The aim of this search is to find the biaxial strain in the (001) plane at which the volume per atom of HfTiO4 (P-42_1m) reaches 11.16 Å³, within 0.03 Å³. Each run is an MS2 calculation in VASP. Only the settings -1.6, -0.8, 0, +0.8 and +1.6 % can be computed.

The search starts at +1.6 %, where the result is 11.66 Å³.

The next setting follows from the fact that stretching a crystal usually gives it more volume. Since the value so far is too high, the run is made at 0 %, and the result is 11.40 Å³.

The last two results define a straight line that reaches the target at about −1.48 %. Since the closest setting available is −1.6 %, the next run uses it and gives 11.16 Å³.

That is close enough to the target of 11.16 Å³, and the search stops after three runs.

The table below lists every run described above, in the order in which it was made.

| strain (%) | volume per atom (Å³) |
|---|---|
| 1.6 | 11.66 |
| 0 | 11.40 |
| −1.6 | 11.16 |